# Matching a target minimum direct gap in La4S3O3 (P2/m) by varying the pressure

The target is a minimum direct gap of 1.123 eV for La4S3O3 (P2/m), to within 0.004 eV. Runs with PBEsol+D3(BJ) in SIESTA at different values of the pressure are used to locate it. These calculations start from structures that had previously been relaxed with PBEsol. We were able to run the calculations at 0, 1.5, 3, 4.5 and 6 GPa, and at no other settings.

At 0 GPa, the starting point, the result is 1.170 eV.

The starting setting was at one end of the range, and the value it produced is too high. This leaves only settings on one side to try. We therefore continue with 3 GPa, which yields 1.125 eV. The result is close enough to the target of 1.123 eV, and the search stops after two runs.